Biaxial strain in the (110) plane needed for a given in-plane stress of TaRuPb2O6 (P4/mmm)

Which biaxial strain in the (110) plane gives TaRuPb2O6 (P4/mmm) an in-plane stress of 2.9 GPa, within 0.6 GPa? Runs with r2SCAN in GPAW 26.7.0 are used to find it. Runs are available only at -2, -1, +1 and +2 %.

At +2 %, the first run gives 5.4 GPa. The last result was too high. The next setting was chosen on the side indicated by a known effect. That effect is that more stretching needs more tensile stress. With -1 %, the value is -3.0 GPa.

From a straight line through the last two runs, the target lies at about +1.1 %. At +1 %, the nearest setting, the result is 2.8 GPa. No further runs are needed. The tolerance is met.